# A wanted density of states near the Fermi level among crystals of space group P4/mmm that contain nickel: search notes

Question: which of the 8 crystals of space group P4/mmm that contain nickel has a density of states near the Fermi level of 0.654 states/eV per atom, within 0.020 states/eV per atom? I calculate the density of states near the Fermi level with PBE in SIESTA, one candidate at a time. The geometries come from an earlier relaxation with PBEsol.

Known mean atomic mass of each candidate:

```
candidate,mean atomic mass (u)
Al2Ni3,46.0
Fe5Ni2Pt3,98.2
CoNiSi4,38.3
Fe2Ni5Pt,75.0
FeNiPt2,126.2
MnFeNi6,57.9
NiRuSi4,45.4
Mn3NiN,47.5
```

In earlier results for crystals of space group P4/mmm that contain nickel, mean atomic masses and densities of states near the Fermi level mostly rise together, a higher mean atomic mass with a higher density of states near the Fermi level. That guides which candidate I try.

1. First candidate: NiRuSi4. Its density of states near the Fermi level comes out as 0.355 states/eV per atom.
2. Too low, so next a crystal with a higher mean atomic mass: Fe2Ni5Pt, at 75.0 u. It gives 0.740 states/eV per atom.
3. A straight line through the last two results puts the target at a mean atomic mass of about 68.4 u. Of the candidates left, MnFeNi6 is nearest (57.9 u), and it gives 0.688 states/eV per atom.
4. The linear estimate from the last two results is a mean atomic mass of roughly 46.7 u. The closest remaining candidate is Al2Ni3, at 46.0 u. Result: 0.648 states/eV per atom.

This is the crystal I was looking for, and the search ends after four runs.